Choice of biaxial strain in the (11-20) plane for a target mean nearest-neighbour distance of Al3In2As3P2 (R3m)

For Al3In2As3P2 (R3m), the biaxial strain in the (11-20) plane giving a mean nearest-neighbour distance of 2.4321 Å (within 0.0010 Å) is determined by PBEsol calculations in VASP 6.6.1. Only the settings -1.5, -1, -0.5 and 0 % are accessible to the calculations.

The run at 0 % comes first and gives 2.4389 Å. The current value is too high, and stretching a crystal usually moves its atoms apart. The search therefore moves to -1 %, which yields 2.4245 Å. The last two runs, joined by a straight line, point to about -0.47 %. The nearest setting, -0.5 %, gives 2.4316 Å. The result meets the target of 2.4321 Å within tolerance, so the search stops here, after three runs.

All runs so far, in chronological order:

| strain (%) | mean nearest-neighbour distance (Å) |
|---|---|
| 0 | 2.4389 |
| -1 | 2.4245 |
| -0.5 | 2.4316 |